To find the share of Sb replaced by As that gives AlSb (zinc blende) a lattice parameter a of 5.94 Å (within 0.02 Å), we ran a series of PBEsol calculations in VASP 6.6.1. Only the settings 0, 25, 50, 75 and 100 % can be used here, so any value in between has to be judged from these runs.

The first run, at 25 %, gives 6.05 Å. Too high. One run is not enough to know which way to go, so the next run is at 50 %. It gives 5.93 Å. That meets the target within the tolerance, which ends the search after two runs. By interpolation between the runs, the value would hit 5.94 Å exactly at roughly 47.9 %.